Searching crystals of space group R-3 that contain sulfur for a wanted Debye temperature

The task is to find which of 11 crystals of space group R-3 that contain sulfur has a Debye temperature of 274.7 K, within 10.0 K. For this, the Debye temperature of one candidate after another is calculated with MACE-MPA-0, using MACE. For each candidate, the mean nearest-neighbour distance has been calculated before. The values are as follows.

| candidate | mean nearest-neighbour distance (Å) |
|---|---|
| MgGeS3 | 2.422 |
| FeNi3S8 | 2.179 |
| InCu3S3 | 2.405 |
| MgNi4S6 | 2.320 |
| AlGaS3 | 2.395 |
| GaInS3 | 2.464 |
| LaCu3S3 | 2.430 |
| TeSO6 | 1.721 |
| Mg3FeS8 | 2.252 |
| CdSnS3 | 2.576 |
| Cr3FeS8 | 2.296 |

The choice of candidates can be guided by earlier results for crystals of space group R-3 that contain sulfur. In those, the Debye temperature was mostly lower when the mean nearest-neighbour distance was larger.

A value of 541.5 K is obtained for Cr3FeS8, the first candidate. The result lies above the target. For this reason CdSnS3 is taken next, as its mean nearest-neighbour distance is larger (2.576 Å). A value of 209.9 K is obtained. From the last two results, a straight line suggests a mean nearest-neighbour distance of about 2.521 Å. The candidate closest to this is GaInS3, with 2.464 Å, and a value of 266.9 K is found. This result lies within the tolerance, and the search among the crystals is stopped here after three runs.